# The effective electron mass we want: a search through crystals that contain scandium

The question is which of 12 crystals that contain scandium has an effective electron mass of 0.558 mₑ, within 0.060 mₑ. I calculate the effective electron mass with r2SCAN in GPAW 26.7.0, one candidate at a time.

The band gap of each candidate is known from earlier calculations and appears in the table below.

| candidate | structure | band gap (eV) |
|---|---|---|
| Mg3Sc2Al3InO12 | Cm | 4.4 |
| Na2ScPCO7 | P2_1/m | 5.0 |
| BaSc2HfO6 | P4/mmm | 1.9 |
| KScZr2O6 | Amm2 | 3.9 |
| Mg3ScAl3In2O12 | Cm | 3.8 |
| ScIn2N3 | P3m1 | 1.0 |
| ScIn5N6 | R3 | 0.9 |
| Y3Sc2InN6 | Cm | 0.9 |
| MgSc2PbO6 | Imm2 | 1.0 |
| ScAlAs2 | P-4m2 | 1.3 |
| Sc3AlIn2N6 | Cm | 1.8 |
| Sc2AlInO6 | Cm | 4.2 |

Among crystals that contain scandium, a larger band gap mostly goes with a larger effective electron mass, according to earlier results. That guides which candidate I try. The first candidate is Y3Sc2InN6, with an effective electron mass of 0.296 mₑ. That is too low, so I take a crystal with a larger band gap next: ScAlAs2, whose band gap is 1.3 eV. It gives 0.485 mₑ. A linear estimate places the target at a band gap near 1.5 eV. Among the remaining crystals, Sc3AlIn2N6 with 1.8 eV is closest. It gives 0.525 mₑ. This meets the target 0.558 mₑ within the tolerance, and the search ends with this crystal.